We search 15 crystals that contain nitrogen for a band gap of 0.41 eV, within 0.07 eV. Each candidate is calculated in turn with PW91 in SIESTA. The crystal structures were relaxed beforehand with r2SCAN.

We already have the mean atomic mass for every candidate, as follows.

| candidate | mean atomic mass (u) |
|---|---|
| MgIn2N2F2 (F-43m) | 46 |
| Ti4Nb2CN5 (P-3m1) | 38 |
| Hf4Nb2CN5 (P-3m1) | 82 |
| B2PN (R3m) | 17 |
| TaNb5N6 (Cm) | 61 |
| WMo3N2 (Cm) | 83 |
| Zr4Nb2CN5 (P-3m1) | 53 |
| MgGa2N2F2 (F-43m) | 33 |
| AlGa3In2N6 (P31m) | 46 |
| KNaH4N2 (Pm) | 12 |
| InAlN2 (I-42d) | 42 |
| HfNb7C2N6 (Pmm2) | 59 |
| InAlN2 (Pna2_1) | 42 |
| YScInN3 (I4mm) | 48 |
| TiNb5N6 (R32) | 50 |

Among crystals that contain nitrogen, earlier results link a higher mean atomic mass to a smaller band gap in most cases. We use this to choose. First candidate: MgGa2N2F2. Result: 0.30 eV. Too low. Next is B2PN, whose mean atomic mass is lower at 17 u. The result is 0.46 eV. This crystal matches the target. No further candidates are needed.